Question: which of 12 crystals of three elements reaches a volume per atom of 10.96 Å³, within 0.70 Å³? Candidates are taken one by one and calculated with RPBE in SIESTA 5.4.2.

We already have the mean atomic mass for all candidates, as listed here.

| candidate | structure | mean atomic mass (u) |
|---|---|---|
| Zr3HfC4 | C2/m | 62.53 |
| ZrHfO4 | P2_1 | 55.62 |
| Ru4Si3Ge | Pm | 70.15 |
| ZrW2Mo | P2/m | 138.71 |
| TaIrO4 | P2_1/c | 72.86 |
| TaNbC | R3m | 95.29 |
| AlInO3 | cubic perovskite | 37.96 |
| YFeSi | P4/nmm | 57.61 |
| Al2SbAs | P-4m2 | 62.66 |
| HfTi2N3 | Immm | 52.71 |
| RbKBa6 | P-6m2 | 118.57 |
| Na3Li3Bi2 | P3m1 | 63.47 |

Among crystals of three elements, a higher mean atomic mass has mostly gone with a larger volume per atom in earlier results. The search uses this to pick candidates.

First calculated: TaIrO4, giving 11.79 Å³.

Above the target. Next is Na3Li3Bi2, with a mean atomic mass of 63.47 u, which is lower. The calculation gives 27.95 Å³.

The result for Na3Li3Bi2 moved away from the target, against the rule of thumb. So mean atomic mass alone does not settle it, and the search goes on. Since the value lies above the target, we take AlInO3, whose mean atomic mass is lower at 37.96 u. Its result is 10.49 Å³.

That matches the target 10.96 Å³ within the tolerance, and the search ends after three runs.